The question is which of 10 crystals of space group P1 has a formation energy of −0.453 eV/atom, within 0.050 eV/atom. Candidates were calculated one after another with WC using SIESTA.

The following table gives the mean nearest-neighbour distance of the candidates, taken from earlier calculations.

```
candidate,mean nearest-neighbour distance (Å)
Li3AlGa2S3O3,2.033
Ba4SeS7,2.509
Zn4Si2GeSnN8,1.863
KNaGa2O4,2.134
TaNbGeSe,2.615
MgHgSi2S5O,2.176
Ba4Se3S5,2.582
ZnCd2HgS4,2.415
ZrTiSi2N4O2,1.724
ScInSiGeO7,1.771
```

For crystals of space group P1, earlier results indicate that the formation energy is mostly higher where the mean nearest-neighbour distance is larger. This was taken into account when the candidates were chosen.

A value of −0.896 eV/atom was obtained for the first candidate, MgHgSi2S5O.

Too low a result led to the choice of a crystal with a larger mean nearest-neighbour distance, namely ZnCd2HgS4 (2.415 Å), which yielded −0.673 eV/atom.

A crystal with a larger mean nearest-neighbour distance was needed after this low value, and Ba4SeS7, at 2.509 Å, was calculated, giving −1.619 eV/atom.

Against the rule of thumb, Ba4SeS7 led away from the target. The mean nearest-neighbour distance is thus not the sole factor, and further candidates were considered. A crystal with a larger mean nearest-neighbour distance was needed after this low value, and TaNbGeSe, at 2.615 Å, was calculated, giving −0.438 eV/atom.

With this, the sought crystal was found after four runs in total.